At which biaxial strain in its plane would the minimum direct gap of LuYCl6 (single layer) come to 5.781 eV, within 0.005 eV? This was determined by r2SCAN calculations in the unnamed plane-wave code. Runs were possible only at the following settings: 0, +0.75, +1.5 and +3 %.

A first calculation was made at 0 %. The result was 5.688 eV. The first run sat at one end of the range of settings and fell short of the target. With settings left on one side only, +0.75 % was chosen next. It gave 5.737 eV. From the last two runs, a linear estimate placed the target near +1.42 %. The nearest available setting, +1.5 %, gave 5.778 eV. This value was accepted as within the tolerance, which ended the search.